This search determines the biaxial strain in the (0001) plane that gives AlF3 (R-3c) a basal-plane lattice thermal conductivity at 300 K of 16.31 W/(m K) within 0.10 W/(m K). Each run is a PET-OMat-S calculation in UPET. Results can be obtained for -3, -1.5, 0 and +1.5 %, and for no setting in between or beyond.

A first run at 0 % yields 15.13 W/(m K).

A second run at -3 % is needed to establish the direction, since the first value is too low. It gives 16.32 W/(m K). The result lies close enough to the target of 16.31 W/(m K), so no further run is needed.